**Screening of crystals that contain gold for a prescribed Young's modulus**

Which of 10 crystals that contain gold has a Young's modulus of 93 GPa, within 3 GPa? Candidates are calculated one after another with optB88-vdW in CP2K. Earlier calculations give the following values of volume per atom for the candidates.

```
candidate,structure,volume per atom (Å³)
AuCl,P4_2/ncm,25.10
AuPt,P4/mmm,16.85
CaCdAu2,Heusler,21.48
AuI,P4_2/ncm,33.14
AuBr,P4_2/ncm,28.10
Sc2AgAu,Heusler,19.65
AuSnAs,C2,26.33
Ti3AuC,Pm-3m,14.56
LiAu2,CdI2 type,16.49
AuSi,NiAs type,18.63
```

The choice is guided by a trend seen in earlier results for crystals that contain gold: as the volume per atom rises, the Young's modulus mostly falls. A Young's modulus of 60 GPa is obtained for AuSnAs, the first candidate. Too low. A smaller volume per atom is chosen next, that of AuCl (25.10 Å³), which yields 18 GPa. Contrary to the rule of thumb, AuCl lies further from the target, which shows that the volume per atom alone does not decide. The search goes on. Since the value is too low, AuSi is calculated next for its smaller volume per atom of 18.63 Å³. The result is 43 GPa. The result is too low. Ti3AuC, whose volume per atom is smaller at 14.56 Å³, follows and gives 261 GPa. From a straight line through the two latest results, a volume per atom of about 17.70 Å³ is expected. Of the remaining crystals, AuPt (16.85 Å³) is nearest, giving 93 GPa. This matches 93 GPa within the tolerance, so the search is concluded with this crystal.